Dependence of the uniaxial stress of Co3Ni5Si8 (Pm) on the strain along [001] under uniaxial stress

Calculations with SevenNet-l3i5, performed in SevenNet, are used to find the strain along [001] under uniaxial stress at which Co3Ni5Si8 (Pm) has a uniaxial stress of -0.73 GPa, allowing a deviation of 0.10 GPa. Calculations are available only at the settings -2, -1, +1 and +2 %.

The search begins at -2 %, where the result is -1.20 GPa. At this stage the value was too low. It is known that more stretching needs more tensile stress. The search therefore turned to +1 %, and the result was 0.79 GPa. A linear estimate from the last two results places the target near -1.3 %. The closest setting that can be used is -1 %, and it yields -0.67 GPa. The result falls within the tolerance, which ends the search after three runs.